### Selecting a crystal by maximum zone-centre phonon frequency without LO shift from crystals that contain boron

Which of 10 crystals that contain boron has a maximum zone-centre phonon frequency without LO shift of 576.5 cm⁻¹, within 20.0 cm⁻¹? We calculate the maximum zone-centre phonon frequency without LO shift for one candidate at a time with r2SCAN in the unnamed code.

For all candidates, the mean atomic mass is available beforehand, as listed below.

| candidate | mean atomic mass (u) |
|---|---|
| Ga3BSb3N (Cm) | 74.9 |
| Ti2InB (P6_3/mmc) | 55.3 |
| BPO4 (I-4) | 17.6 |
| Mo2BAs (P-6m2) | 69.4 |
| AlB2Sb2As (P3m1) | 61.2 |
| WMoB (P3m1) | 96.9 |
| TiNbB (P3m1) | 50.5 |
| NbB2 (P6/mmm) | 38.2 |
| RbBF4 (Cmcm) | 28.7 |
| LaRh3B (Pm-3m) | 91.7 |

Earlier results for crystals that contain boron show that those with a higher mean atomic mass mostly have a lower maximum zone-centre phonon frequency without LO shift. This guides the choice of the next candidate.

The search begins with Ti2InB. Its maximum zone-centre phonon frequency without LO shift comes out at 602.4 cm⁻¹. The result lies above the target. We move to a higher mean atomic mass and take Mo2BAs (69.4 u), which yields 596.1 cm⁻¹. This crystal matches the target of 576.5 cm⁻¹, so no further candidate is needed.